**Among oxygen interstitials in crystals that contain aluminium, one crystal with the wanted defect formation energy**

Here, 13 oxygen interstitials in crystals that contain aluminium are candidates for a defect formation energy of -3.856 eV, with a tolerance of 0.200 eV. Their defect formation energies are calculated singly with MACE-MPA-0, run in MACE, until one fits. The following table gives the maximum shift of a host atom for every candidate, taken from earlier calculations.

| candidate | crystal structure | defect | max. shift of a host atom (Å) |
|---|---|---|---|
| AlAs | wurtzite | O interstitial, cell of 37 atoms | 0.80 |
| AlIn3O6 | R3 | O interstitial, cell of 41 atoms | 0.89 |
| Al2AsPO8 | I-4 | O interstitial, cell of 25 atoms | 1.14 |
| AlIn2N3 | P3m1 | O interstitial, cell of 25 atoms | 0.61 |
| LiAlO2 | P4_12_12 | O interstitial, cell of 33 atoms | 0.86 |
| YSc2AlN4 | R3m | O interstitial, cell of 33 atoms | 0.38 |
| ScAlN2 | R-3m | O interstitial, cell of 29 atoms | 0.50 |
| InAlN2 | R-3m | O interstitial, −0.5% biaxial strain in the (0001) plane, cell of 29 atoms | 0.72 |
| Al2GaAsP2 | Imm2 | O interstitial, cell of 31 atoms | 0.50 |
| Al2GaInN4 | Pm | O interstitial, cell of 33 atoms | 0.58 |
| AlIn2Sb2As | P3m1 | O interstitial, cell of 25 atoms | 0.57 |
| Sc2AlInO6 | R3 | O interstitial, cell of 41 atoms | 0.78 |
| Al | hcp | O interstitial, cell of 37 atoms | 0.17 |

Earlier results for oxygen interstitials in crystals that contain aluminium show that those with a larger maximum shift of a host atom mostly also have a higher defect formation energy, and this guides the choice among the candidates.

The first calculation, for the O interstitial in YSc2AlN4, yields 0.736 eV.

The last result lies above the target, which points to a crystal with a smaller maximum shift of a host atom. The O interstitial in Al, at 0.17 Å, produces -3.919 eV.

That matches the target of -3.856 eV, so this crystal is the one being looked for.